This section determines, by MACE-MPA-0 calculations in MACE, the pressure that brings the volume per atom of GaIn5Sb6 (C2/m) to 27.524 Å³ within 0.050 Å³. Calculations are available only at the following settings: 0, 0.5, 1 and 2 GPa.

A first calculation at 2 GPa returns 26.783 Å³.

Present result: too low. Relevant relation: pressure lowers the volume per atom. Next setting: 1 GPa. Result at 1 GPa: 27.274 Å³.

The linear estimate based on the last two runs is 0.49 GPa. At 0.5 GPa, the nearest setting available, the result is 27.546 Å³.

The result lies within the tolerance, so the search ends here.

All runs described above are listed below in the order in which they were made.

| pressure (GPa) | volume per atom (Å³) |
|---|---|
| 2 | 26.783 |
| 1 | 27.274 |
| 0.5 | 27.546 |